Our question: at what biaxial strain in the (0001) plane does the mean nearest-neighbour distance of Al4Se3S (P3m1) reach 2.3977 Å, within 0.0008 Å? We answer it with LDA calculations in VASP 6.6.1. Our choice is limited to -1.5, -1, -0.5 and 0 %. Any other setting is outside what we can compute.

Our starting point is 0 %. There the value is 2.4026 Å.
So far the value is too high. Since stretching a crystal usually moves its atoms apart, the search moves to -1 %. That run gives 2.3926 Å.
A linear estimate from the last two runs puts the target near -0.49 %. We take the closest setting we have, -0.5 %. The result is 2.3976 Å.
This is within the tolerance, and the search ends. In total we made three runs.